The aim of this numerical experiment is to find the biaxial strain in the (0001) plane at which the volume per atom of Ga3InSe2S2 (P3m1) reaches 23.259 Å³, within 0.050 Å³, using PBE+D4 calculations in VASP. Runs are available at -2.25, -1.5, -0.75 and 0 % and at no other setting.

The search opens with a run at 0 %, which gives 23.943 Å³. As the current result is too high and stretching a crystal usually gives it more volume, the search continues on the side this indicates, with -0.75 %. That run gives 23.679 Å³.

The linear estimate from the last two runs places the target at roughly -1.94 %, so the next run is made at -2.25 %, the nearest setting available. It gives 23.145 Å³. The results at -2.25 % and -0.75 % lie on opposite sides of the target. We therefore try -1.5 %, in between, and obtain 23.414 Å³. The search ends without a setting that satisfies the tolerance. Settings -2.25 % and -1.5 % are neighbours and their results enclose the target of 23.259 Å³, yet both miss it by more than allowed. Interpolating linearly between them places the target near -1.93 %, while the closest actual result, 23.145 Å³, belongs to -2.25 %.